Determination of the pressure at which CaSi (Cmcm) attains a specified lattice parameter b

Calculations with r2SCAN in the unnamed code are carried out at several values of the pressure until the lattice parameter b of CaSi (Cmcm) lies within 0.02 Å of 10.37 Å. Calculations are available at the following settings only: 0, 2, 4, 6 and 8 GPa.

At 0 GPa, the starting point, the result is 10.70 Å.

Given that pressure usually shortens the lattice parameters, a value that is too high points towards 4 GPa. The run at that setting gives 10.46 Å.

Linear estimation from the last two runs suggests 5.5 GPa. Taking the nearest available setting, 6 GPa, one obtains 10.37 Å.

That result lies within the tolerance, and the search is complete.